Target: a band gap of 1.721 eV, within 0.100 eV. Candidates: 10 crystals that contain oxygen. Each is calculated in turn with r2SCAN in GPAW. The crystal structures were relaxed beforehand with PBEsol. Known mean atomic mass of the candidates:

```
candidate                  mean atomic mass (u)
Al2MoO6 (P-31m)                              27
SiAs2O7 (P2_1/c)                             29
ZrGeO3 (cubic perovskite)                    42
LaFeO3 (R-3c)                                49
SiGeO4 (C222_1)                              27
Mo2AsPO (P2/m)                               63
MgZn3O4 (Pm-3m)                              36
CsRbW4O12 (F-43m)                            64
Li8PbO6 (R-3)                                24
TaAgO3 (R-3c)                                67
```

Earlier results for crystals that contain oxygen show that those with a higher mean atomic mass mostly have a smaller band gap. This guides the choice of candidate. Starting with MgZn3O4 gives 1.848 eV. The last result is too high. A higher mean atomic mass points to ZrGeO3 (42 u), which gives 1.696 eV. A match. Search finished after two runs.